**Screening of films with (111) faces for a specified ionisation energy**

Which of 13 films with (111) faces has an ionisation energy of 4.44 eV, within 0.10 eV? Candidates are calculated one by one, using PBEsol in Quantum ESPRESSO.

Values of band gap from earlier calculations are available for all candidates and are given here.

| candidate | crystal structure | film | band gap (eV) |
|---|---|---|---|
| Rb2SnBr6(111) | Fm-3m | 18.4 Å | 1.27 |
| Li2S(111) | antifluorite | 16.4 Å | 3.42 |
| Mg2Si(111) | antifluorite | 18.3 Å | 0.32 |
| Ge(111) | diamond | 13.1 Å, H-capped | 0.31 |
| Cs2ZrI6(111) | Fm-3m | 6.7 Å | 1.95 |
| Sn(111) | diamond | 7.5 Å, H-capped | 0.30 |
| Ge3H(111) | – | 10 Å, H-capped, H at the surface | 0.42 |
| MoO2(111) | – | 8 Å, O at the surface | 0.16 |
| Mg2Sn(111) | antifluorite | 11.7 Å | 0.20 |
| Na2PtH6(111) | Fm-3m | 12.5 Å | 3.62 |
| KNa3O2(111) | – | 13 Å, K at the surface | 0.61 |
| Si(111) | diamond | 18.8 Å, H-capped | 0.72 |
| PbF2(111) | fluorite | 3.4 Å | 3.53 |

Past results for films with (111) faces suggest that a larger band gap mostly means a higher ionisation energy, and this is used to guide the search. Na2PtH6(111) was calculated first and gives 5.74 eV. Being too high, this points towards a smaller band gap. The candidate Cs2ZrI6(111), with a band gap of 1.95 eV, gives 5.71 eV. Since the value is too high, the search moves to a smaller band gap and takes Si(111) (0.72 eV), which yields 4.69 eV. From the last two results, a linear estimate puts the target at a band gap of roughly 0.42 eV. Among those left, Ge3H(111) is nearest with 0.42 eV. It yielded 4.46 eV. Ge3H(111) meets the target with 4.46 eV, after four runs.